Among 15 crystals of space group P3m1 that contain phosphorus, the task is to find a crystal whose minimum direct gap is 0.7 eV to within 0.1 eV. The minimum direct gap is calculated with G0W0@PBEsol, in VASP, candidate by candidate. Structures come from an earlier relaxation with PBEsol. The mean atomic mass of each candidate is already known and is listed below.

\begin{tabular}{lr}
\hline
candidate & mean atomic mass (u) \\
\hline
GaInAsP & 73 \\
AlInP2 & 51 \\
In3AsP2 & 80 \\
Al3GaAs2P2 & 45 \\
AlGa3P4 & 45 \\
GaBP2 & 36 \\
Al3AsP2 & 36 \\
GaBPN & 31 \\
Al3As2P & 44 \\
GaInBP3 & 48 \\
AlBPN & 21 \\
B3AsP2 & 28 \\
GaBSbP & 58 \\
AlBSbP & 48 \\
Ga3AsP2 & 58 \\
\hline
\end{tabular}

Among crystals of space group P3m1 that contain phosphorus, a higher mean atomic mass has mostly gone with a smaller minimum direct gap in earlier results. The choice follows this.

A first calculation, for AlBPN, gives 2.3 eV. As the value is above the target, AlInP2 is chosen next for its higher mean atomic mass of 51 u. It yields 2.3 eV. The last result is too high, so a crystal with a higher mean atomic mass comes next: In3AsP2, at 80 u. It gives 0.6 eV. That matches the target of 0.7 eV within the tolerance, so this is the crystal looked for, found after three runs.